### Search over biaxial strain in the (110) plane for a target volume per atom in Si (diamond)

This section determines the biaxial strain in the (110) plane that gives Si (diamond) a volume per atom of 21.193 Å³, within 0.060 Å³, from PBEsol calculations in Quantum ESPRESSO 7.5. The available settings are limited to 0, +1.2, +2.4 and +3.6 %.

We start at 0 % and obtain 20.037 Å³. The current value is too low. Since stretching a crystal usually gives it more volume, the next run uses +1.2 % and gives 20.397 Å³.

A straight line through the last two runs reaches the target at about +3.9 %. The nearest available setting is +3.6 %, which gives 21.164 Å³. This lies within the tolerance of the target, and the search ends here.

The following table collects every run from this section, in the order of execution.

```
strain (%)  volume per atom (Å³)
0                         20.037
1.2                       20.397
3.6                       21.164
```